# The mean nearest-neighbour distance of SrCoO3 (cubic perovskite) as a function of biaxial strain in the (001) plane: locating a target value

Using PET-OMat-S in UPET, we search for the biaxial strain in the (001) plane at which the mean nearest-neighbour distance of SrCoO3 (cubic perovskite) equals 2.076 Å, give or take 0.002 Å. Since calculations could be done at -2.4, -1.6, -0.8 and 0 % only, the question must be answered among these values.

At 0 %, the starting point, the result is 2.091 Å. Because stretching a crystal usually moves its atoms apart and the current value is too high, the search moves to -1.6 %. The result there is 2.072 Å. Between -1.6 % and 0 % the result must cross the target. At -0.8 %, within that interval, we obtain 2.082 Å. The results for the adjacent settings -1.6 % and -0.8 % straddle 2.076 Å, and neither is close enough. Of the two, -1.6 % is nearer, giving 2.072 Å. Drawing a straight line between the two results, one would expect to reach the target at about -1.28 %.